## A search over the share of S replaced by Se for the ionisation energy of ZrS2 (single layer)

The ionisation energy of ZrS2 (single layer) depends on the share of S replaced by Se, and the task is to find the setting at which it equals 6.7 eV within 0.1 eV. All calculations use HSE06@PBE in GPAW 26.7.0. All structures entering these calculations had previously been relaxed with PBE. Runs can be carried out only at 0, 25, 50, 75 and 100 %, so the answer has to be found among these settings.

The first calculation, at 75 %, gives 6.2 eV. The value lies below the target. Since one run alone does not indicate the direction to take, a second calculation is done at 50 %, which gives 6.3 eV. The last step went in the right direction but not far enough, so the next run is made further on, at 25 %. It gives 6.7 eV. With this result the target of 6.7 eV is met within the tolerance, and the search ends.